The elastic constant C33 of 10 crystals of space group P3m1 that contain sulfur is calculated one candidate at a time, with SevenNet-l3i5 in SevenNet, until one comes within 2.0 GPa of 109.9 GPa. The table below lists the volume per atom of each candidate as obtained in earlier calculations.

```
candidate   volume per atom (Å³)
LiGaS2                    22.119
Hg2SeS                    28.985
Cd4TeSeS2                 29.500
Zn4SeS3                   21.125
LiBS2                     15.044
Cd6TeSe2S3                28.998
Zn3CdSe2S2                23.313
Cd2HgSeS2                 27.735
Zn2CdHgS4                 23.364
MgHg2SeS2                 26.998
```

Previous results for crystals of space group P3m1 that contain sulfur show volume per atom and elastic constant C33 varying in opposite directions in most cases, those with a larger volume per atom having a lower elastic constant C33. This was used to direct the search.

Cd6TeSe2S3 is calculated first and gives 75.6 GPa.

The result lies below the target, so Zn2CdHgS4, whose volume per atom is smaller at 23.364 Å³, is calculated next. It yields 108.8 GPa.

Its value lies within the tolerance, and it is thus the crystal sought.